In this exercise we ask at which pressure the mean nearest-neighbour distance of GaBP2 (P-4m2) reaches 2.03 Å, within 0.01 Å. We answer it with PBEsol+D3(BJ) calculations in SIESTA 5.4.2. The available settings are limited to 0, 5, 10, 15 and 20 GPa.

The first run, at 0 GPa, gives 2.10 Å.

The value so far is too high. Since pressure usually brings the atoms closer together, the next setting should be 5 GPa. It gives 2.07 Å.

The last two runs define a straight line that meets the target at around 11.7 GPa. At 10 GPa, the closest setting, we get 2.05 Å.

A linear estimate from the last two runs puts the target at roughly 15.0 GPa. The nearest setting we can use is 15 GPa, which gives 2.03 Å.

The result falls within the tolerance, so the search is finished after four runs.